Finding the biaxial strain in the (11-20) plane that gives AlGa2P3 (P3m1) a chosen density

Our question: at what biaxial strain in the (11-20) plane does the density of AlGa2P3 (P3m1) reach 3.29 g/cm³, within 0.01 g/cm³? We answer it with GFN1-xTB calculations in tblite 0.8.0. Keep in mind that we cannot pick any setting we like. Runs exist for -1, -0.5, 0, +0.5 and +1 % and nothing else.

We begin with a run at 0 %. It returns 3.25 g/cm³. We are too low at the moment. Recall that stretching a crystal usually lowers its density. This points us to -0.5 %, which gives 3.27 g/cm³. Fit a straight line to the last two points. The target falls at roughly -1.00 %. So we run at -1 %, the nearest setting. We get 3.29 g/cm³. This is close enough to the target of 3.29 g/cm³. We stop here.

Below, each run appears once, in the order in which it was made.

```
strain (%)	density (g/cm³)
0	3.25
-0.5	3.27
-1	3.29
```